Problem: for Ga2InN3 (Cm), which biaxial strain in the (001) plane brings the in-plane stress to 9.054 GPa within 1.000 GPa? Each trial is a PBEsol calculation in VASP. The search is restricted to -3, -1.5, +1.5 and +3 %, since no other settings can be run.

The first run, at +1.5 %, gives 4.826 GPa. So far the result is too low, and more stretching needs more tensile stress. This points to +3 %, which gives 9.092 GPa. The result meets the target 9.054 GPa within the tolerance, so no further run is needed. Exactly 9.054 GPa would lie at about +2.99 %, by interpolation between the runs.